The lattice parameter c of Te (P3_121) is to be brought to 5.940 Å, within 0.040 Å, by adjusting the share of Te replaced by Se. Each setting is calculated with PBE+D3(BJ) using Quantum ESPRESSO 7.5. Calculations are available only at the following settings: 0, 33.3, 50, 91.7 and 100 %.

The first run, at 50 %, gives 5.603 Å.

This is too low, and one run does not show which way to move, so a second run is made at 100 %. It gives 5.127 Å.

A linear estimate based on the last two runs gives about 14.6 %. Taking the nearest available setting, 0 %, the result is 5.957 Å.

That is close enough to 5.940 Å, and no further runs are made. In total three runs were needed.